## Setting the biaxial strain in the (0001) plane to obtain a given density for Mo4Te7Se (P3m1)

We ask at which biaxial strain in the (0001) plane the density of Mo4Te7Se (P3m1) reaches 8.028 g/cm³ within 0.020 g/cm³, and answer this with rev-vdW-DF2 calculations in VASP. We compute this quantity only at -3.6, -2.4, -1.2 and 0 %.

At 0 %, the calculation yields 7.597 g/cm³. The value so far is too low. Since stretching a crystal usually lowers its density, the next run uses -1.2 %, which gives 7.735 g/cm³. A straight line through the last two runs reaches the target at about -3.7 %. The nearest available setting, -3.6 %, gives 8.022 g/cm³. This run satisfies the tolerance and completes the search.